At which biaxial strain in the (0001) plane does the density of HfMoN2 (P-6m2) reach 11.47 g/cm³, within 0.04 g/cm³? We answer this with PET-MAD-S 1.6 calculations in UPET. We can run calculations only at -2, -1, 0, +1 and +2 %.

A first run at 0 % returns 11.84 g/cm³. The current result is too high, and stretching a crystal usually lowers its density. The next run therefore uses +1 % and yields 11.65 g/cm³.

A straight line through the two latest results meets the target near +1.9 %, so the next run uses +2 % and returns 11.49 g/cm³. The result matches the target of 11.47 g/cm³ within the tolerance, and the search stops after three runs.